Finding the pressure that gives Si (diamond) a chosen density

The task: find the pressure at which Si (diamond) has a density of 2.35 g/cm³, within 0.01 g/cm³. We calculate with modified Tersoff in LAMMPS 22 Jul 2025. We restrict the search to 0, 1, 2 and 4 GPa, since these are the only settings at which a run is possible.

We start with 4 GPa and obtain 2.42 g/cm³.

So far the result is too high. We know that pressure raises the density. This points us to 1 GPa, and the run there gives 2.35 g/cm³. This is within the tolerance, so the search stops here.